Question: at which strain along [100] under uniaxial stress does the density of OsSbS (P2_1/c) reach 9.924 g/cm³, within 0.007 g/cm³? Answered by calculations with SevenNet-l3i5 in SevenNet 0.13.0. Restriction: the setting is limited to 0, +1.5, +3 and +4.5 %.

The first run is at 0 % and gives 10.019 g/cm³. It is known that stretching a crystal usually lowers its density. With the value too high, the search moves to +1.5 %, which gives 9.972 g/cm³. The last two runs, joined by a straight line, put the target near +3.0 %. Run at +3 %, the closest available: 9.926 g/cm³. That meets the target of 9.924 g/cm³ within the tolerance, so no further run is needed.

The runs, in order of execution:

\begin{tabular}{lr}
\hline
strain (\%) & density (g/cm³) \\
\hline
0 & 10.019 \\
1.5 & 9.972 \\
3 & 9.926 \\
\hline
\end{tabular}